## Finding the biaxial strain in the (100) plane at which HfTa3NbC5 (I4mm) reaches a target in-plane stress

To find the biaxial strain in the (100) plane that brings the in-plane stress of HfTa3NbC5 (I4mm) to 4.045 GPa (tolerance 0.800 GPa), we ran a series of SevenNet-l3i5 calculations in SevenNet. Only the settings -1.5, -0.75, +0.75 and +1.5 % are accessible in the present set of runs.

At -0.75 %, the initial calculation yields -4.184 GPa. At this stage the result was too low. It is known that more stretching needs more tensile stress, so +1.5 % was chosen next, giving 7.733 GPa.

A straight line through the last two runs reaches the target at about +0.80 %. The nearest available setting, +0.75 %, gives 3.954 GPa. The result agrees with the target of 4.045 GPa within the tolerance, so the search stopped here.

For completeness, the table below gives every run described above in chronological order.

```
strain (%)  in-plane stress (GPa)
-0.75                      -4.184
1.5                         7.733
0.75                        3.954
```